It is to be determined at which biaxial strain in the (0001) plane a mean nearest-neighbour distance of 2.6079 Å ± 0.0007 Å is obtained for LaZnNi2 (P6_3/mmc). PBEsol calculations are run in VASP 6.6.1 for this. Runs can be performed at the following settings only: -2.4, -1.2, 0, +1.2 and +2.4 %.

At -2.4 %, a value of 2.5942 Å is found in the first run. Because stretching a crystal usually moves its atoms apart, a value that is too low indicates on which side the next setting should lie. The setting 0 % was taken and yielded 2.6020 Å.

The value moved toward the target without reaching it. Going further, to +2.4 %, gives 2.6084 Å. The result lies close enough to the target, and no further runs are needed. In total, three runs were made. By interpolation between runs, the exact value of 2.6079 Å corresponds to about +2.21 %.